Finding the pressure that gives NiSi2 (fluorite) a chosen Fermi velocity

This search asks which pressure gives NiSi2 (fluorite) a Fermi velocity of 6.68 ×10⁵ m/s, with a tolerance of 0.03 ×10⁵ m/s. The answer comes from a series of calculations with PBE in GPAW. Only 0, 4, 8, 12 and 16 GPa are available as settings for the runs, and any answer must be chosen from among them.

A first run at 12 GPa gives us 6.35 ×10⁵ m/s.
This is too low, but from a single run we cannot yet tell which way to go, so we make a second run at 8 GPa. It gives 6.50 ×10⁵ m/s.
From a linear estimate based on the latest two runs, the target should be reached at about 3.2 GPa. We choose 4 GPa as the nearest setting and obtain 6.66 ×10⁵ m/s.
That result is close enough to the target, 6.68 ×10⁵ m/s, and the search ends after three runs.

It helps to see the runs side by side, so the table that follows collects them in the order we ran them.

```
pressure (GPa)  mean Fermi velocity (×10⁵ m/s)
12                                        6.35
8                                         6.50
4                                         6.66
```